The question was at which share of Si replaced by Pb the lattice parameter a of SiGeSn2 (P3m1) would reach 4.4792 Å, within 0.0200 Å, and we answered it with r2SCAN calculations in VASP 6.6.1. Only the settings 0, 25, 50, 75 and 100 % are admissible for the calculations.

To begin with we ran at 25 %, and the result was 4.3250 Å. The value so far was too low. One point could not tell us the direction, so a second run at 50 % was needed, and it gave 4.4156 Å.

We drew a straight line through the last two points, which hit the target near 68 %. We ran at 75 %, the closest setting we had, and got 4.4751 Å. This was close enough to 4.4792 Å, so no further runs were needed.

Here are all the runs we just went through, in the order we did them.

```
share replaced (%)   a (Å)
25                  4.3250
50                  4.4156
75                  4.4751
```